### Searching crystals of four elements for a chosen band gap

Here the task was to find, among 12 crystals of four elements, a crystal with a band gap of 3.91 eV (tolerance 0.10 eV). We worked through them one by one with mBJ calculations in VASP 6.6.1. Before any of this, the crystal structures had been relaxed with PBEsol.

This was the mean atomic mass we already knew for each candidate:

| candidate | structure | mean atomic mass (u) |
|---|---|---|
| Mg2ZnCdO4 | Cm | 36.3 |
| ZnCu2SiSe4 | I-4 | 67.1 |
| Mg4SiPbO8 | F-43m | 32.9 |
| Hf2TlSbO6 | Amm2 | 77.9 |
| CsLiNiF6 | F-43m | 34.7 |
| Sr2MgSO6 | Fm-3m | 32.8 |
| MgPb3Se2S2 | Cm | 108.5 |
| Cd3TeSeS | P3m1 | 96.0 |
| SiGeN2O | P2_1 | 28.9 |
| In2Sb2Te5Se | Cm | 119.0 |
| Li16Ta2P8O | R-3 | 27.3 |
| YSc2AlN4 | P2/m | 32.7 |

We relied on a trend from earlier results for crystals of four elements: a higher mean atomic mass mostly came with a smaller band gap.

We picked MgPb3Se2S2 to start with, and it came out at 1.26 eV. Since the result was below the target, we moved to a lower mean atomic mass and took CsLiNiF6 (34.7 u), which gave 3.98 eV. So this crystal was the one, and the search ended.